The aim is to find, among 8 films with (10-10) faces, one whose ionisation energy is 5.86 eV within 0.03 eV. Candidates are done one at a time, with PW91 in GPAW. The crystal structures used here were relaxed beforehand with PBE.

The band gap of each candidate is known from earlier calculations. The table lists it.

| candidate | crystal structure | film | band gap (eV) |
|---|---|---|---|
| ZnTe(10-10) | wurtzite | 15.1 Å | 1.4 |
| Al2GaB3P3N3(10-10) | P31m | 9.6 Å | 1.6 |
| Ga5InAs3P3(10-10) | P31m | 18.1 Å | 0.9 |
| Al4InN5(10-10) | – | 14 Å, In at the surface | 0.7 |
| MgTe(10-10) | wurtzite | 12.0 Å | 2.4 |
| CdTe(10-10) | wurtzite | 4.0 Å | 1.9 |
| CdZnS2(10-10) | P6_3mc | 3.5 Å | 2.1 |
| AlN(10-10) | – | 14 Å, Al at the surface | 2.7 |

Earlier results on films with (10-10) faces give a trend. Where the band gap is larger, the ionisation energy is mostly higher. The choice of candidate follows it. The search starts with CdTe(10-10), whose ionisation energy is 5.36 eV. Since this falls short of the target, the search moves to a larger band gap. MgTe(10-10) has 2.4 eV and gives 5.87 eV. This is the crystal that was sought. The search ends.